Calculations with PBE in Quantum ESPRESSO are used to locate the strain along [0001] under uniaxial stress at which the density of ScInN2 (R-3m) reaches 6.30 g/cm³ to within 0.01 g/cm³. Runs are limited to -0.75, 0, +0.75 and +1.5 %, and no intermediate settings are available.

At −0.75 %, the starting point, the result is 6.39 g/cm³. So far the value is too high. It is known that stretching a crystal usually lowers its density. The search therefore moves to +0.75 %, which gives 6.33 g/cm³.

Drawing a straight line through the two most recent points gives about +1.50 % for the target. The closest setting we can use is +1.5 %, and it yields 6.30 g/cm³. The deviation from the target is now within the tolerance. In all, three runs were made.